## BeTe (zinc blende): setting the strain normal to the plane through the choice of biaxial strain in the (001) plane

I searched for the biaxial strain in the (001) plane that gives BeTe (zinc blende) a strain normal to the plane of -1.3 %, accepting a deviation of 0.1 %. All runs used PET-MAD-S 1.6 with UPET. Please keep in mind that only -1.6, -0.8, +0.8 and +1.6 % can be computed. Intermediate settings are not accessible.

At -1.6 %, the calculation gives 1.3 %. Because a crystal that is stretched in a plane usually gets thinner across it, and the current value is too high, the appropriate next step is +0.8 %. The run there gives -0.6 %.

Drawing a straight line through the two most recent points puts the target near +1.68 %, so the next run is at +1.6 %, the closest setting available, and it yields -1.3 %. With the result inside the tolerance, the search stops at this point.